## Finding the pressure that gives NiAg2Sn (Heusler) a set mean nearest-neighbour distance

PET-OMat-S calculations in UPET are used to find the pressure at which NiAg2Sn (Heusler) has a mean nearest-neighbour distance of 2.794 Å, to within 0.005 Å. Runs are limited to 0, 3, 6 and 12 GPa.

Run 1 at 0 GPa yields 2.824 Å. So far the result is too high. Because pressure usually brings the atoms closer together, the search moves to 3 GPa. The result there is 2.796 Å. This meets the target within the tolerance, and no further runs are needed.